Here is the question. At which pressure does the lattice parameter c of Mg (hcp) reach 4.9441 Å, within 0.0100 Å? We answer it with MEAM calculations in LAMMPS. The catch is that runs exist for 0, 2, 4, 6 and 8 GPa and for nothing in between.

At 0 GPa, the first run gives 5.1969 Å. The value came out too high. What we know is that pressure usually shortens the lattice parameters. So 4 GPa is the sensible next step. It gives 5.0499 Å.

Draw a straight line through the last two runs. It hits the target at about 6.9 GPa. The nearest setting we can use is 6 GPa, and it gives 4.9938 Å. Use the last two points for a linear estimate. That gives about 7.8 GPa. The available setting nearest to it is 8 GPa, with 4.9450 Å. This meets the target 4.9441 Å within the tolerance. No more runs are needed.